## Choice of biaxial strain in the (001) plane for a target volume per atom in Al2Ga2As3P (P-4m2)

I ask at which biaxial strain in the (001) plane the volume per atom of Al2Ga2As3P (P-4m2) reaches 22.34 Å³, within 0.02 Å³, and answer it with PBEsol calculations in the unnamed code. Only the settings -1, -0.5, 0, +0.5 and +1 % are open to calculation.

The run at 0 % comes first and gives 22.12 Å³.

Because stretching a crystal usually gives it more volume, a value that is too low tells me which side to search. I choose +1 % and obtain 22.34 Å³. The result falls inside the tolerance, and I stop the search at this point.